To find the biaxial strain in the (0001) plane giving Ba2TiVS6 (P-3m1) a maximum atomic spin moment of 0.36 μB (tolerance 0.01 μB), a series of PBEsol calculations was carried out in SIESTA 5.4.2. The geometries come from an earlier relaxation with PBE. The settings open to calculation are limited to -2, -1, 0, +1 and +2 %.

The first run, at 0 %, gives 0.28 μB. This is too low, and a single run does not show which way to move, so a second run is made at -2 %. It gives 0.36 μB. That is close enough to the target of 0.36 μB, and the search stops after two runs.